# The biaxial strain in the (0001) plane at which Mg2GeO4 (P-3m1) reaches a target volume per atom

At which biaxial strain in the (0001) plane does the volume per atom of Mg2GeO4 (P-3m1) come to 11.46 Å³? We accept results within 0.02 Å³. The calculations use rigid-ion Morse in LAMMPS. Only the following settings are possible for the runs: -1, -0.5, 0, +0.5 and +1 %.

At -0.5 %, the first run gives 11.31 Å³.

The value so far is too low. We know that stretching a crystal usually gives it more volume. So the next run used +0.5 %. It gave 11.49 Å³.

Since the target is between the values at -0.5 % and +0.5 %, we run at 0 %. This gives 11.40 Å³.

The search ends without a match. The target is 11.46 Å³. The results for 0 % and +0.5 % lie on either side of it, but neither is close enough. The best is +0.5 %, which gave 11.49 Å³. Linear interpolation puts the target at about +0.33 %.